# Which of the crystals that contain beryllium has the wanted effective electron mass

The task is to find, among 9 crystals that contain beryllium, a crystal whose effective electron mass is 0.06 mₑ within 0.01 mₑ. Calculations with PBEsol in VASP 6.6.1 treat one candidate after another. The candidates and their band gaps, as found in earlier calculations, are these:

```
candidate,band gap (eV)
Zn4BeCdHg2Te4Se4 (Fmm2),0.352
Zn2BeS3 (R3m),2.783
BeSnO2 (I-42d),0.550
LiBeP (P4/nmm),1.056
Y2BeAs2Te (P-6m2),0.680
CsRbNa2Be2F8 (P3),6.289
BeO (wurtzite),7.469
Mg3BeO4 (I-42m),3.900
BeS2 (Cccm),1.091
```

Within crystals that contain beryllium, earlier results link a larger band gap to a larger effective electron mass in most cases. This points the search to the next candidate. We begin with BeSnO2. Its effective electron mass comes out as 0.46 mₑ. Too high. The next candidate should have a smaller band gap, so we take Zn4BeCdHg2Te4Se4 (0.352 eV). Its result is 0.06 mₑ. This result lies within the tolerance, which identifies the crystal being searched for.